The task is to find the strain along [100] under uniaxial stress at which Mg3ZnO4 (Imm2) has a maximum zone-centre phonon frequency without LO shift of 537.89 cm⁻¹, to within 0.70 cm⁻¹, using calculations with PBE in VASP. Keep in mind that runs are available only at -2, -1, 0, +1 and +2 %, so the answer has to be one of these values.

A first run at 0 % gives a value of 541.37 cm⁻¹.

That is above the target, but one point is not enough to know in which direction to move. A second run at -2 % gives 548.98 cm⁻¹.

The linear estimate based on the last two runs is about +0.9 %. Since +1 % is the nearest setting we have, we run there and find 538.08 cm⁻¹.

This meets the target of 537.89 cm⁻¹ within the tolerance, and the search is complete.